## Adjusting share of Al replaced by Sc to reach a target longitudinal speed of sound in AlN (zinc blende)

The aim is to find the share of Al replaced by Sc at which the longitudinal speed of sound of AlN (zinc blende) reaches 8.07 km/s, within 0.10 km/s, using HSE06 calculations in the unnamed code. The available settings are 0, 25, 50, 75 and 100 %, and runs at settings in between are not possible.

The first run, at 50 %, gives 8.85 km/s. That is too high, and one run does not show which way to go, so a second run follows at 0 %. It gives 10.85 km/s. A straight line through the last two runs reaches the target at about 69 %. The nearest available setting is 75 %, which gives 8.37 km/s. Since the value moved the right way but fell short, 100 % is tried next, with a result of 8.03 km/s. The target is reached at 100 %, with 8.03 km/s. In total, four runs were needed.